Calculations with PET-OMat-S+D3(BJ) in UPET 0.3.1 serve to find the share of Te replaced by Sb that brings the distance to the site's neighbours of WTeS (sheet) to 2.7773 Å, to within 0.0009 Å. Calculations are available only at 0, 8.33, 14.29 and 25 %, so the answer must be chosen from these settings.

A first calculation at 0 % yields 2.7177 Å. A value below the target at the extreme first setting leaves only the settings on one side. Of these, 14.29 % comes next and yields 2.7750 Å. The change was in the right direction yet fell short, and 25 % is tried next, with 2.7773 Å as the result. The result is within the tolerance, which ends the search after three runs.